Which of 12 crystals of space group Cm has a shear modulus of 13.0 GPa, within 1.0 GPa? The shear modulus is computed one candidate at a time with PET-OMat-S+D3(BJ) in UPET 0.3.1. Earlier calculations give the mean nearest-neighbour distance of each candidate:

```
candidate      mean nearest-neighbour distance (Å)
Cs4ZrHfIBr11                                 2.907
Al3Ga2InSe4S2                                2.417
Al4GaSb4As                                   2.581
GaIn4Sb3As2                                  2.636
MgPbBr2Cl2                                   2.649
Al5Ga3Sb2As6                                 2.480
Cd5SnSeS5                                    2.557
As4Se3S3                                     2.428
WMoO4                                        2.046
AlIn4Sb2P3                                   2.537
Hg4Te3Se                                     2.762
Bi2I5Br                                      3.019
```

The choice uses a trend from earlier results for crystals of space group Cm: where the mean nearest-neighbour distance is larger, the shear modulus is mostly lower.

Starting with As4Se3S3: 20.3 GPa.

Too high. A larger mean nearest-neighbour distance should help, so Cd5SnSeS5 (2.557 Å) comes next and yields 12.4 GPa.

It matches 13.0 GPa, which ends the search after two runs.